# Finding the biaxial strain in the (100) plane that gives Ag2GeS3 (Cmc2_1) the wanted volume per atom

At which biaxial strain in the (100) plane does the volume per atom of Ag2GeS3 (Cmc2_1) reach 22.424 Å³, within 0.020 Å³? We answered this with calculations using r2SCAN in VASP 6.6.1. The available runs are restricted to 0, +0.8, +1.6 and +2.4 %, and intermediate settings were not computed.

At 0 %, the starting point, the result is 22.301 Å³.

The value so far is too low, and since stretching a crystal usually gives it more volume, the next run moved to +0.8 %, which gave 22.415 Å³. This lies within the tolerance around the target of 22.424 Å³, so the search ends after two runs.